## Band gap of SrTi2SnO6 (P4/mmm) as a function of pressure

Task: find the pressure at which SrTi2SnO6 (P4/mmm) has a band gap of 1.407 eV, within 0.004 eV. The runs use PBEsol in GPAW. The available settings are 0, 2, 4 and 8 GPa, and no others.

First run: 0 GPa. Result: 1.488 eV. The first value was too high, and it came from an end setting. Only one direction is open. The next run uses 2 GPa and gives 1.468 eV. From the last two runs, a straight line puts the target at about 8.1 GPa. The nearest setting is 8 GPa. There we get 1.406 eV. That is close enough. The search took three runs.